From 14 films that contain oxygen, a crystal is to be identified whose ionisation energy is 5.1 eV, within 0.1 eV. The ionisation energy is obtained one candidate at a time from PBE+D3(BJ) calculations in SIESTA. The table below lists the mean nearest-neighbour distance of each candidate, as obtained in earlier calculations.

\begin{tabular}{lrrr}
\hline
candidate & crystal structure & film & mean nearest-neighbour distance (Å) \\
\hline
BaBiBrO2(100) & I4mm & 8.1 Å & 2.49 \\
MgSiO3(10-11) & R-3 & 8.0 Å & 1.79 \\
RbAlO2(010) & Pna2\_1 & 4.0 Å & 1.97 \\
MgZnO2(10-10) & R-3m & 4.3 Å & 1.92 \\
CaO(001) & rock salt & 9.6 Å & 2.36 \\
GaInO3(10-11) & R-3 & 8.6 Å & 1.95 \\
KCaCO3F(11-20) & P-6m2 & 7.6 Å & 1.79 \\
Ba2LaSbO6(010) & C2/m & 12.1 Å & 2.20 \\
La2O3(0001) & P-3m1 & 5.9 Å & 2.43 \\
ZnCdO2(11-20) & R3m & 6.7 Å & 1.99 \\
Li2SO4(100) & P2\_1/c & 8.1 Å & 1.63 \\
Ag2O(111) & Pn-3m & 8.3 Å & 2.09 \\
Li2O(110) & antifluorite & 14.7 Å & 1.96 \\
Ba2SO(11-20) & R-3m & 8.3 Å & 2.63 \\
\hline
\end{tabular}

Among films that contain oxygen, the ionisation energy has in earlier results mostly fallen as the mean nearest-neighbour distance rises, and the search is guided accordingly. The search begins with Ba2SO(11-20). Its ionisation energy is calculated to be 3.1 eV. To raise the result, the search moves to a smaller mean nearest-neighbour distance: Ag2O(111), with 2.09 Å, gives 5.0 eV. As this agrees with the target value of 5.1 eV within the tolerance, this crystal is the one sought.